## Control of the volume per atom of HfTi3N4 (C2/m) through the biaxial strain in the (100) plane

I searched for the biaxial strain in the (100) plane at which the calculated volume per atom of HfTi3N4 (C2/m) equals 9.835 Å³ within 0.020 Å³. All runs used r2SCAN in VASP. Only a fixed set of settings could be run, namely -3, -2, -1 and 0 %.

A first run at 0 % resulted in 10.091 Å³. It is known that stretching a crystal usually gives it more volume. Because the current value was too high, this pointed to -2 % as the next setting, and the run there gave 9.832 Å³. This falls within the tolerance, and the search was complete. Between the runs, the value of 9.835 Å³ would be met exactly at roughly -1.98 %.